### Searching nitrogen interstitials for a given defect formation energy

Using r2SCAN in the unnamed plane-wave code, we go through 13 nitrogen interstitials one at a time, looking for a defect formation energy of -2.7 eV within 0.3 eV. Here is the maximum shift of a host atom for each candidate, taken from earlier calculations.

| candidate | crystal structure | defect | max. shift of a host atom (Å) |
|---|---|---|---|
| Mo | bcc | N interstitial, cell of 33 atoms | 0.35 |
| Pt8Si5Ge3 | Pm | N interstitial, cell of 33 atoms | 0.36 |
| In2Co3S2 | R-3m | N interstitial, cell of 29 atoms | 0.55 |
| WMo2C3 | P-6m2 | N interstitial, cell of 25 atoms | 0.62 |
| Ga3InN4 | P6_3mc | N interstitial, cell of 49 atoms | 0.75 |
| BaGa6Ag | P4/mmm | N interstitial, cell of 33 atoms | 0.42 |
| Zr3CN | R3c | N interstitial, cell of 31 atoms | 0.14 |
| NbVN2 | Pmm2 | N interstitial, cell of 33 atoms | 0.63 |
| NiS | NiAs type | N interstitial, cell of 37 atoms | 0.72 |
| YIr2Si2 | I4/mmm | N interstitial, cell of 26 atoms | 0.44 |
| TiW | P2_1/m | N interstitial, cell of 33 atoms | 0.29 |
| PdPt3Si4 | Pm | N interstitial, cell of 33 atoms | 0.63 |
| ThLuAl6 | P-6m2 | N interstitial, cell of 25 atoms | 0.16 |

Among nitrogen interstitials, a larger maximum shift of a host atom mostly goes with a higher defect formation energy, according to earlier results. That helps us pick the next candidate.

The first candidate is the N interstitial in NiS, and its defect formation energy comes out as 2.3 eV. Too high, so we move to a smaller maximum shift of a host atom and try the N interstitial in TiW (0.29 Å), which gives -2.9 eV. Close enough to -2.7 eV. This crystal is the one we were after.